This search looks for the pressure that gives Bi2Se3 (Pnma) a volume per atom of 25.6 Å³ ± 0.2 Å³. The runs are made with PET-OMAD-S in UPET. Runs are possible only at 0, 1.5, 3 and 6 GPa.

At 0 GPa, the first calculation gives 27.4 Å³. So far the value is too high. It is known that pressure lowers the volume per atom. This points to 3 GPa as the next setting. The result is 25.6 Å³. This matches the target of 25.6 Å³ within the tolerance. The search stops here.